This search goes through 8 crystals with the wurtzite structure to find one with an elastic constant C12 of 44.2 GPa, within 3.0 GPa. Candidates are calculated one by one with PET-MAD-S 1.6+D3(BJ), using UPET 0.3.1.

Earlier calculations give the formation energy of each candidate, as listed below.

```
candidate,formation energy (eV/atom)
AlAs,-0.59
GaAs,-0.43
AlN,-1.69
GaP,-0.51
InAs,-0.36
AlSb,-0.22
GaN,-0.73
GaSb,-0.20
```

To decide which candidate to try, we use what is known about crystals with the wurtzite structure. Earlier results show that those with a higher formation energy mostly have a lower elastic constant C12.

1. First, AlSb is calculated. The result is an elastic constant C12 of 38.9 GPa.
2. The result is below the target. The next choice is a crystal with a lower formation energy: InAs, at -0.36 eV/atom. It gives 44.3 GPa.

This result is within the tolerance, so this is the crystal being sought.